Using PBE in GPAW 26.7.0, I calculate the ionisation energy of one candidate at a time until one of 11 films that contain iodine reaches 5.12 eV, within 0.06 eV. The crystal structures used here had already been relaxed with PBEsol. For each candidate, the band gap is known from earlier calculations and is given here.

| candidate | crystal structure | film | band gap (eV) |
|---|---|---|---|
| Cd2AsI(11-20) | R3m | 9.0 Å | 1.23 |
| Li3Ag2I5(001) | – | 15 Å, Ag at the surface | 1.03 |
| Zn2AsI(11-20) | P3m1 | 8.3 Å | 1.62 |
| BiSI(010) | Pnma | 4.2 Å | 2.37 |
| LiI(001) | – | 15 Å, Li at the surface | 4.41 |
| CsI(110) | CsCl type | 9.6 Å | 3.40 |
| Ca2IN(11-20) | R-3m | 5.6 Å | 0.60 |
| Ag2IBr(11-20) | R3m | 8.9 Å | 1.76 |
| Cd2PI(11-20) | P3m1 | 4.3 Å | 2.37 |
| Zn2PI(11-20) | R3m | 4.0 Å | 2.67 |
| Li3Cu2I5(001) | – | 15 Å, Cu at the surface | 0.43 |

For films that contain iodine, earlier results suggest that the ionisation energy is mostly higher where the band gap is larger. I let this guide the search.

1. I start with BiSI(010), whose ionisation energy comes out as 6.11 eV.
2. That is too high, so I turn to a crystal with a smaller band gap: Li3Ag2I5(001), whose band gap is 1.03 eV. It gives 4.98 eV.
3. If I draw a straight line through the last two results, the target falls at a band gap of about 1.20 eV. The closest remaining candidate is Cd2AsI(11-20), at 1.23 eV, and it yields 5.14 eV.

This crystal meets the requirement, so no further candidates need to be checked.